The maximum zone-centre phonon frequency without LO shift of crystals of the WC type and the selection of a candidate

To find which of 12 crystals of the WC type reaches a maximum zone-centre phonon frequency without LO shift of 403.42 cm⁻¹ within 20.00 cm⁻¹, the candidates are calculated one by one with PBEsol in Quantum ESPRESSO.

Values of the mean nearest-neighbour distance, known from earlier calculations, are collected below for all candidates.

```
candidate  mean nearest-neighbour distance (Å)
SrLa                                    3.8516
CrC                                     2.0183
NbAs                                    2.6111
AlCo                                    2.4416
ZrS                                     2.6103
AlPt                                    2.6025
ZrSe                                    2.7184
ZrTe                                    2.8966
CuPt                                    2.6397
CoRh                                    2.5649
LiPt                                    2.6221
VN                                      2.0409
```

For crystals of the WC type, earlier results indicate that a larger mean nearest-neighbour distance usually comes with a lower maximum zone-centre phonon frequency without LO shift. The search uses this as a guide.

For SrLa, the first candidate, the maximum zone-centre phonon frequency without LO shift comes out as 105.73 cm⁻¹. Since the value is too low, a crystal with a smaller mean nearest-neighbour distance is chosen next. This is ZrSe, with 2.7184 Å, and it gives 240.62 cm⁻¹. With the value too low, AlCo follows, having a smaller mean nearest-neighbour distance of 2.4416 Å. It gives 401.38 cm⁻¹. With this result inside the tolerance, the search among crystals ends after three runs.